### Finding the pressure that gives NiAsSe (P2_13) its wanted mean nearest-neighbour distance

The task: find the pressure that gives NiAsSe (P2_13) a mean nearest-neighbour distance of 2.400 Å, within 0.005 Å. We use SevenNet-l3i5 in SevenNet 0.13.0. Only the settings 0, 4, 8 and 16 GPa are available for a run, and the search stays within them.

Starting at 0 GPa, we find 2.430 Å. So far the value is too high. We know that pressure usually brings the atoms closer together. This points to 8 GPa as the next setting, and it yields 2.372 Å. A linear estimate gives about 4.1 GPa. Since 4 GPa is the nearest available setting, we run it and get 2.398 Å. With this value inside the tolerance, no further run is needed.